This search runs through 16 crystals that contain ruthenium one at a time, calculating the density with LDA in SIESTA, until one gives 6.812 g/cm³ within 0.300 g/cm³. Known beforehand for all candidates is the mean atomic mass, given here:

| candidate | structure | mean atomic mass (u) |
|---|---|---|
| RuSi | CsCl type | 64.6 |
| TaCoNiRu | Pmmm | 99.9 |
| TiTaRu2 | Heusler | 107.7 |
| TiTa3Ru4 | Cmmm | 124.4 |
| Li2RuSb2 | Cmcm | 71.7 |
| Ru2P | antifluorite | 77.7 |
| Ru6SiGe2 | P-6 | 86.6 |
| Al3NiPtRu | P4mm | 72.6 |
| Al6CoCu4Ru | P2/m | 48.0 |
| NiRu3 | Pmm2 | 90.5 |
| AlCuRu2 | I-4m2 | 73.2 |
| Ni2PdRuSi4 | Pm | 54.7 |
| Ru3Mo3SiGe2 | P-6 | 84.9 |
| Ru5Mo | P-6m2 | 100.2 |
| Ta2RuW | P4/mmm | 161.7 |
| TiCo2RuSi8 | P4/mmm | 41.0 |

The search is guided by earlier results for crystals that contain ruthenium, in which a higher mean atomic mass mostly came with a higher density. For Ru6SiGe2, the first candidate, the density is 10.495 g/cm³. Since the value is above the target, the search moves to a lower mean atomic mass. Ni2PdRuSi4, at 54.7 u, yields 7.209 g/cm³. The last two results define a straight line that reaches the target at a mean atomic mass of about 50.8 u. The next candidate, Al6CoCu4Ru (48.0 u), gives 6.057 g/cm³. Total: three runs. Expected mean atomic mass of the wanted crystal, from the data and the guiding rule: 48.0 u to 54.7 u. No untried candidate lies within these bounds, so the search closes here. The closest result was that of Ni2PdRuSi4, with 7.209 g/cm³.